This search concerned the biaxial strain in the (0001) plane needed for Si4SnC5 (P3m1) to reach a minimum direct gap of 2.24 eV, within 0.01 eV. The minimum direct gap was calculated with PBE, using GPAW. These calculations were based on structures that had earlier been relaxed with PBEsol. Only the settings -0.8, 0, +0.8 and +1.6 % were available for the runs.

At 0 %, the first run gave 2.21 eV. Too low a value had been obtained, and with only one run the direction was unclear. At +1.6 %, the second run gave 2.27 eV. A linear estimate from the last two runs put the target at about +0.80 %, so the next run was made at the nearest available setting, +0.8 %. It gave 2.24 eV. That value was close enough to 2.24 eV, and no further runs were made. In total the search took three runs.